For NiSi (Pmmn), the strain along [001] under uniaxial stress is sought at which the Fermi velocity comes to 6.063 ×10⁵ m/s (within 0.004 ×10⁵ m/s). Calculations with r2SCAN in VASP were used for this. Runs can only be performed at the following settings: -4.5, -3, -1.5 and 0 %.

The initial run was done at −3 % and yields 6.146 ×10⁵ m/s. The value is above the target. Since a single run does not show which way to go, a second one was made at −1.5 %, giving 6.112 ×10⁵ m/s.

From a straight line through the two most recent results, the target should be met near +0.7 %. The run was made at 0 %, the nearest possible setting, giving 6.063 ×10⁵ m/s. That lies within the tolerance, and no further runs were needed.